This search covers 14 crystals that contain antimony. We seek a density of 5.81 g/cm³ within 0.20 g/cm³. Each candidate is calculated in turn with r2SCAN in the unnamed code. The known mean atomic masses of the candidates are as follows.

| candidate | structure | mean atomic mass (u) |
|---|---|---|
| In3Sb2P | Imm2 | 103 |
| GaIn2Sb3 | Imm2 | 111 |
| Al3Ga2InSb6 | Pm | 89 |
| Cd2Ge2Sb3P | C2 | 96 |
| Ga4GeSb2Te | I-42m | 90 |
| ScPb2SbO6 | P4/mmm | 68 |
| AlGa6InSb6As2 | Imm2 | 90 |
| Ga8SbP7 | F-43m | 56 |
| Sc4PdPt3Sb4 | P-43m | 113 |
| Cu2AgSbSe4 | I-42m | 84 |
| LiWSbO6 | Imma | 45 |
| Na2Mg2SbP | Cm | 41 |
| GaIn3Sb2As2 | P-4m2 | 101 |
| Al2Ga2SbAs3 | Amm2 | 67 |

Among crystals that contain antimony, those with a higher mean atomic mass mostly have a higher density, according to earlier results. The search uses this trend.

We start with Ga8SbP7. It gives 4.38 g/cm³.

Since the value is too low, we try Cu2AgSbSe4. Its mean atomic mass of 84 u is higher. The result is 5.78 g/cm³.

This crystal is the one sought, and the search stops.